Let's find which pressure brings the volume per atom of MgCdC12 (P6/mmm) to 9.220 Å³, within 0.080 Å³. The calculations use PBEsol in GPAW. We can only run the calculation at a fixed set of settings, namely 0, 5, 10, 15 and 20 GPa.

Starting at 20 GPa, the result is 9.078 Å³. The value so far is too low. We know that pressure lowers the volume per atom, so the next setting should lie on the side that corrects this. That points to 15 GPa, which gives 9.478 Å³. Between 15 GPa and 20 GPa there is no other setting to try, and the target of 9.220 Å³ lies between their results. Neither is within the tolerance. The best we have is 20 GPa, with 9.078 Å³. A straight-line interpolation suggests the target would sit near 18.2 GPa.